### Crystals that contain potassium: locating a target effective hole mass

The target is an effective hole mass of 0.745 mₑ, within 0.030 mₑ, among 10 crystals that contain potassium. Each candidate is calculated in turn with PW91, using FLEUR MaX-R8.1. Relaxed structures served as input, obtained beforehand with PBEsol. Below, the band gap of each candidate is given as found in earlier calculations.

```
candidate         band gap (eV)
K4ICl3 (Pm-3m)            4.686
KCl (rock salt)           5.284
RbKSn2O3 (R-3m)           1.116
KCuAgI3 (Pmm2)            1.613
KTlI2 (P-3m1)             2.903
KTlBr2 (P-3m1)            3.192
KTlCl2 (P-3m1)            3.688
K2BrCl (P4/mmm)           4.848
KPb2PCl2 (P-6m2)          0.323
KScTi2O6 (I-42m)          2.071
```

In earlier results for crystals that contain potassium, crystals whose band gap is larger mostly had a larger effective hole mass. The search follows this rule within the family.

The first candidate is KTlCl2, with an effective hole mass of 1.231 mₑ.

With the result too high, KScTi2O6 is chosen for its smaller band gap of 2.071 eV. It returns 1.122 mₑ.

Since the result exceeds the target, KPb2PCl2 follows, its band gap being smaller at 0.323 eV. The result is 0.615 mₑ.

The last two points, taken on a straight line, suggest a band gap of about 0.771 eV. The best remaining match is RbKSn2O3, with 1.116 eV, and its result is 0.213 mₑ.

Contrary to the rule of thumb, RbKSn2O3 lands further from the target. Other factors besides band gap play a part. With the result too low, KCuAgI3 is chosen for its larger band gap of 1.613 eV. It returns 0.740 mₑ.

This is the crystal the search was looking for, found after five runs.